We run VASP 6.6.1 with r2SCAN at several values of the share of Pt replaced by Co until the lattice parameter b of FeNi2Pt (Pm) lies within 0.0200 Å of 3.6620 Å. The setup permits runs at 0, 33.3, 66.7 and 100 %. No intermediate or further settings enter the calculation.

The first run, at 100 %, gives 3.2760 Å. The value from the first run is too low. That run used an extreme setting, so the search moves to the one side left open and tries 33.3 %. The result is 3.5426 Å. From a linear estimate through the last two points, the target lies at about 3 %. At the nearest setting, 0 %, we find 3.6487 Å. That meets the tolerance, so no further run is needed.